## Searching over the share of P replaced by Sb for a wanted net spin moment per atom of MnFeP (P-62m)

At which share of P replaced by Sb does the net spin moment per atom of MnFeP (P-62m) reach 1.864 μB? We allow a tolerance of 0.020 μB and find the answer with r2SCAN calculations in GPAW 26.7.0. Before we look for an answer, keep in mind that calculations can only be run at a fixed set of settings, namely 0, 33.3, 66.7 and 100 %.

Our first calculation is at 0 %, and the result is 1.497 μB.

A value that is too low at an extreme setting narrows the search a good deal: only the settings on one side are left. Following this, we move on to 33.3 %. The calculation gives 1.515 μB.

The value moved toward the target without reaching it. The next run goes further, to 100 %, and gives 1.865 μB.

This is within the tolerance, so we stop. In total the search needed three runs.

An interpolation between the runs places exactly 1.864 μB at roughly 99.8 %.